Among 11 crystals that contain nitrogen, one with a band gap of 2.68 eV, within 0.10 eV, is to be found. Candidates are calculated one by one with HISS+SOC in the unnamed plane-wave code. A relaxation with r2SCAN preceded these calculations and provided the crystal structures. We already know the mean atomic mass of all candidates:

| candidate | mean atomic mass (u) |
|---|---|
| AlGa4P4N (R3m) | 44.38 |
| AlGa3InN5 (R3m) | 42.10 |
| Ga3P2N (P3m1) | 47.52 |
| TiTa2N3 (Amm2) | 75.30 |
| Ga3In2N5 (I-4m2) | 50.88 |
| Ti3TaAl2N2 (P3m1) | 50.82 |
| Ta2WN3 (Amm2) | 97.96 |
| ZnBeGe2N4 (I-4) | 34.46 |
| Mg2TaN3 (C2/m) | 45.26 |
| In2AsN (P3m1) | 79.64 |
| NbN (NiAs type) | 53.46 |

For crystals that contain nitrogen, earlier results suggest that the band gap tends to be smaller when the mean atomic mass is higher. We let this guide the search.

Our first choice is Ta2WN3, which gives 0.00 eV. The value falls short, which points to a crystal with a lower mean atomic mass. For TiTa2N3 (mean atomic mass 75.30 u) the calculation yields 0.00 eV. This is too low, so we turn to a crystal with a lower mean atomic mass: AlGa4P4N, with 44.38 u. It gives 1.37 eV. Since the value is too low, we look for a lower mean atomic mass. ZnBeGe2N4, at 34.46 u, gives 4.71 eV. From a straight line through the last two results we estimate a mean atomic mass of 40.49 u. The nearest candidate left is AlGa3InN5, with 42.10 u, giving 2.67 eV. This is the crystal we were looking for, so the search ends after five runs.